Using EAM in LAMMPS, I searched for the shear strain between [001] and [110] at which TiTaCo2 (P4/mmm) has a mean nearest-neighbour distance of 2.6095 Å, within 0.0020 Å. Keep in mind that calculations could only be done for 0, +1.2, +2.4 and +3.6 %.

I began at 0 % and got 2.6408 Å.

With the first run at the end of the range already too high, the search could only move one way. Running +2.4 % gave 2.6202 Å.

From a linear estimate through the last two runs, the target should be near +3.6 %. The closest available setting, +3.6 %, gives 2.6100 Å.

Close enough: the result is within tolerance, and three runs were needed in total.